**Finding the strain along [1-100] under uniaxial stress at which BN (P6_3/mmc) reaches a target mean nearest-neighbour distance**

Goal: find the strain along [1-100] under uniaxial stress that gives BN (P6_3/mmc) a mean nearest-neighbour distance of 1.4446 Å, to within 0.0020 Å. Method: r2SCAN+rVV10 in VASP. The available settings are -3.6, -2.4, -1.2 and 0 %. No other values can be run.

First run: −2.4 %. Result: 1.4194 Å.

The value so far is too low. Since stretching a crystal usually moves its atoms apart, the next setting is 0 %. It gives 1.4441 Å.

The result lies within the tolerance, so the search is over.